Which biaxial strain in its plane gives WTeSe (single layer) a mean nearest-neighbour distance of 2.584 Å, within 0.001 Å, is the question here, and calculations with PBEsol in GPAW settle it. Only the settings 0, +0.75, +1.5 and +2.25 % enter the calculations, so the answer must come from among them.

The first run, at +1.5 %, gives 2.592 Å.

The value so far is too high. Since stretching a crystal usually moves its atoms apart, the search moves to 0 %, which gives 2.584 Å. This is within the tolerance of the target value, so the search ends.